## Biaxial strain in the (100) plane needed for the target band gap of BaTiO3 (Amm2)

At which biaxial strain in the (100) plane does the band gap of BaTiO3 (Amm2) come to 2.50 eV, within 0.03 eV? We answer this with PBE calculations in FLEUR. Only the settings -2.4, -1.2, 0, +1.2 and +2.4 % are available for runs.

Run 1 at 0 % gives 2.39 eV. This falls short of the target. To learn the direction, we run at +2.4 % and get 2.64 eV. A linear estimate from the last two runs puts the target near +1.1 %. We run at +1.2 %, the closest available setting, and get 2.51 eV. That lies within tolerance of the target of 2.50 eV. The search ends after three runs.